**Searching crystals that contain nitrogen for a given electron–phonon coupling constant**

Among 12 crystals that contain nitrogen, I looked for one with an electron–phonon coupling constant of 0.38, give or take 0.02. Each candidate was calculated separately with PBEsol in the unnamed code.

Here is the Drude plasma energy for each candidate, taken from earlier calculations:

```
candidate         Drude plasma energy (eV)
TiTaN2 (P-3m1)                         5.0
Hf2TiN3 (P-3m1)                        7.3
Ti2CN (P4/mmm)                         5.9
HfMoCN (P3m1)                          3.5
Ti2NbCN2 (P3m1)                        6.3
Al2PN (R-3m)                           5.8
HfTi3N2 (Amm2)                         3.8
ZrHf2TiN2 (Amm2)                       3.8
ZrHf2CN2 (P3m1)                        7.0
ZrMoN (P3m1)                           4.5
HfTaVN3 (P-6)                          3.2
LuZrN2 (R-3m)                          6.5
```

Among crystals that contain nitrogen, the earlier data show Drude plasma energy and electron–phonon coupling constant mostly rising together: a higher Drude plasma energy usually means a larger electron–phonon coupling constant. The choice of candidates follows that.

The first candidate is TiTaN2, and its electron–phonon coupling constant comes out at 0.50. That's too high, so next is a crystal with a lower Drude plasma energy: ZrHf2TiN2, at 3.8 eV. It gives 0.37. This one meets the target of 0.38, so the search ends here after two runs.